We ask at which biaxial strain in the (0001) plane the volume per atom of AlN (wurtzite) reaches 10.94 Å³, within 0.03 Å³, and answer this with calculations using PBEsol in GPAW 26.7.0. Only the settings 0, +1.5, +3 and +4.5 % enter the calculations, so the answer must come from among them.

The search starts at 0 %, where the result is 10.53 Å³.

The value so far is too low. Since stretching a crystal usually gives it more volume, the search moves to +3 %, which gives 10.95 Å³. With this result inside the tolerance, the search concludes.